### How the volume per atom of GaSe (R3m) depends on share of Se replaced by Te: status of the search

My target is a volume per atom of 30.36 Å³ for GaSe (R3m), with a tolerance of 0.30 Å³. I vary the share of Se replaced by Te and calculate each setting with r2SCAN+D3(BJ) in GPAW 26.7.0. For this question I am limited to the settings 0, 25, 50, 75 and 100 %, and I cannot place runs between them.

My first calculation was at 0 %. The result is 24.50 Å³. First run: extreme setting, value too low. Remaining settings lie on one side. Run at 25 % gives 26.07 Å³. On a linear estimate through the last two runs, the target lies at about 93 %. I used 100 %, the nearest available, and obtained 30.20 Å³. This meets the target within the tolerance, so I concluded the search after three runs.